**Tuning the mean nearest-neighbour distance of Si2GeSn (P-4m2) by biaxial strain in the (001) plane**

The question was at which biaxial strain in the (001) plane the mean nearest-neighbour distance of Si2GeSn (P-4m2) reached 2.4484 Å, within 0.0020 Å. I answered it with calculations using PBEsol in Quantum ESPRESSO. The set of settings open to calculation was -2, -1, 0, +1 and +2 %, and nothing else.

The first run, at −1 %, gave 2.4586 Å. Since stretching a crystal usually moves its atoms apart and the current value was too high, the next run went to −2 %. That run gave 2.4481 Å. The result was within the tolerance, which ended the search after two runs.